The minimum direct gap of Ta2O5 (Cmmm) was to be brought to 4.45 eV, within 0.01 eV, by choice of the biaxial strain in the (100) plane. The runs used HSE06@PBE in GPAW 26.7.0. These calculations used structures relaxed previously with PBEsol. Only the settings -1, 0, +1 and +2 % were available for the runs.

The run at 0 % came first and gave 4.56 eV.

The value was too high. With only one run, the direction was unknown, so a second run followed at +1 %, giving 4.51 eV.

A linear estimate from the last two runs put the target at about +2.2 %. The run was made at +2 %, the nearest available, and gave 4.46 eV.

This was close enough to 4.45 eV, and the search was closed after three runs.